# WO3 (P4/ncc): in-plane stress against biaxial strain in the (100) plane

The task is to find the biaxial strain in the (100) plane for which the in-plane stress of WO3 (P4/ncc) equals 2.80 GPa, allowing 0.60 GPa. Runs are done with PET-OMAD-S in UPET 0.3.1. Only -3, -1.5, +1.5 and +3 % can be run, and nothing else is available.

The first calculation, at -3 %, comes out at -7.66 GPa. -1.5 % next, because the value is too low and more stretching needs more tensile stress. Result: -3.40 GPa. From a linear estimate the target lies at about +0.7 %. The run at +1.5 %, as near as is available, gives 2.64 GPa. That meets the target of 2.80 GPa within tolerance. No further runs needed.